# Search for a target Debye temperature among crystals that contain antimony

Which of 13 crystals that contain antimony has a Debye temperature of 223.6 K, within 5.0 K? The Debye temperature is calculated for one candidate at a time with PET-OMAD-S in UPET.

For each candidate, the volume per atom from earlier calculations is as follows.

| candidate | structure | volume per atom (Å³) |
|---|---|---|
| K2AuSb | Cmcm | 32.6 |
| AlB4SbAs4 | Cm | 16.1 |
| In4SbAs3 | P-43m | 29.8 |
| Al3GaSb4 | I-42m | 29.0 |
| RbGaSbH | P3m1 | 25.7 |
| CuAuSb2 | P-3m1 | 20.9 |
| AlInSbP | Pmm2 | 26.9 |
| AlGaSbAs | R3m | 25.6 |
| BaAuSb | P6_3/mmc | 30.1 |
| Mg4ZnSb | R-3m | 23.7 |
| Ga3InSb4 | Pmm2 | 30.0 |
| SrOs4Sb12 | Im-3 | 23.9 |
| In2Pt8Sb | P4/mmm | 16.8 |

For crystals that contain antimony, earlier results indicate that the Debye temperature mostly falls as the volume per atom rises: a larger volume per atom usually means a lower Debye temperature. This informs the selection.

Calculation begins with Al3GaSb4, whose Debye temperature is 270.0 K. The value is too high. K2AuSb is calculated next, because its volume per atom of 32.6 Å³ is larger. The result is 131.2 K. From the last two results, a linear estimate gives a volume per atom of about 30.2 Å³. The closest candidate left is BaAuSb (30.1 Å³), which gives 192.4 K. The last two results, joined by a straight line, point to a volume per atom near 28.8 Å³. Among those left, In4SbAs3 at 29.8 Å³ is closest, and it gives 224.7 K. The search ends here, as this crystal fulfils the requirement.